**Crystals of three elements: crystal with a given refractive index**

Target: a refractive index of 2.29 within 0.03. Candidates: 10 crystals of three elements. Calculations: r2SCAN, the unnamed code, one at a time. The table lists the band gap of each candidate as obtained in earlier calculations.

```
candidate,structure,band gap (eV)
TlPbI3,Cmcm,2.53
Li3VO4,Pmn2_1,4.45
Si5GeN8,R-3m,3.05
Be4Se3S,P-43m,3.05
AlGa5N6,P3m1,2.61
BaMgC4,Cmmm,2.17
MgTiO3,cubic perovskite,2.49
HfSiO4,P-6m2,5.32
Ba2HfS4,I4/mmm,1.18
Al3SbAs2,I-4m2,1.51
```

Trend for crystals of three elements from earlier results: larger band gap, mostly lower refractive index. The candidates are chosen accordingly.

The first candidate is Ba2HfS4. Its refractive index: 2.47. Since the last result is too high, the next candidate has a larger band gap: Al3SbAs2, at 1.51 eV, giving 3.00. Result for Al3SbAs2: further from the target, against expectation from band gap. The search continues nonetheless. Since the last result is too high, the next candidate has a larger band gap: Si5GeN8, at 3.05 eV, giving 2.26. The target is 2.29, and this crystal meets it. Total: three runs.